# A target ionisation energy among films that contain magnesium

Target: an ionisation energy of 4.94 eV, within 0.07 eV. Candidates: 16 films that contain magnesium. Each is calculated in turn with LDA in CP2K. Atomic positions and cells were first relaxed with PBE.

The table lists the band gap of each candidate, taken from earlier calculations.

```
candidate,crystal structure,film,band gap (eV)
MgZnSeS(11-20),P3m1,8.1 Å,2.4
MgGeN2(010),Pna2_1,10.0 Å,2.0
MgTiO3(001),C2/m,17.8 Å,2.0
La2MgTiO6(010),P2_1/c,8.5 Å,3.0
MgCdSe2(11-20),P3m1,6.5 Å,2.0
Mg2ZnO3(001),Immm,9.1 Å,1.1
MgTi2O5(001),Cmcm,5.1 Å,2.6
MgZnO2(001),I4_1/amd,8.6 Å,1.2
MgSiO3(001),C2/m,22.2 Å,2.4
MgSn2O3(010),P2_1/m,6.0 Å,1.4
MgZn2O3(010),–,"15 Å, Zn at the surface",1.4
Mg5ZnO6(100),C2/m,6.4 Å,2.9
Mg2Zn3SnSe3S3(10-10),P31m,6.0 Å,1.3
Mg2SiSnN4(100),I-4,4.7 Å,0.6
MgZnCdO3(11-20),P3m1,4.7 Å,1.0
MgHg2Te2Se(100),I-4m2,4.6 Å,1.3
```

For films that contain magnesium, earlier results link a larger band gap to a higher ionisation energy in most cases, which helps pick the next candidate.

1. The search starts with Mg2ZnO3(001), which gives 4.57 eV.
2. The result falls short of the target, so a crystal with a larger band gap follows. MgSn2O3(010), with 1.4 eV, gives 4.91 eV.

A match. Search finished after two runs.